To find the biaxial strain in its plane that gives BN (single layer) a mean nearest-neighbour distance of 1.4778 Å (within 0.0020 Å), I ran a series of rev-vdW-DF2 calculations in VASP 6.6.1. Of all the settings one might want, only 0, +1, +2 and +3 % can actually be computed.

At 0 % the result is 1.4487 Å. So far the result is too low, and because stretching a crystal usually moves its atoms apart, the search moves to +1 %. That run gives 1.4632 Å. Drawing a straight line through the last two points puts the target near +2.0 %. I used +2 %, the closest available setting, and got 1.4777 Å. That counts as a match for the target, and the search is finished after three runs.